The aim is to identify, from 10 crystals that contain germanium, a crystal whose band gap equals 1.2 eV with a tolerance of 0.1 eV. Candidates are calculated one after another with WC in SIESTA. The formation energy of each candidate, known from earlier calculations, is listed below.

| candidate | structure | formation energy (eV/atom) |
|---|---|---|
| Ge3Se2O4 | C2 | −0.9385 |
| Si9Ge | R3m | 0.0059 |
| HfSi2GeO8 | I-4m2 | −2.6211 |
| Hf5GeN8 | F-43m | −1.6770 |
| Ge3Sn3N8 | Pm | 0.0274 |
| SiGeSn2 | Pm | 0.1023 |
| In2AgGe2 | I4_1/amd | 0.1693 |
| Ca2LaGeP | P4mm | −0.4841 |
| Zr2HfGeO8 | Cm | −3.0400 |
| CaGeN2 | I-42d | −0.9450 |

The choice of candidates is guided by the observation, from earlier results for crystals that contain germanium, that a higher formation energy tends to coincide with a smaller band gap.

For the first candidate, Hf5GeN8, the calculated band gap is 0.6 eV. Since the result lies below the target, the next candidate should have a lower formation energy. The choice is HfSi2GeO8 (−2.6211 eV/atom), giving 1.3 eV. Agreement with 1.2 eV is achieved within the tolerance, identifying this crystal as the one sought.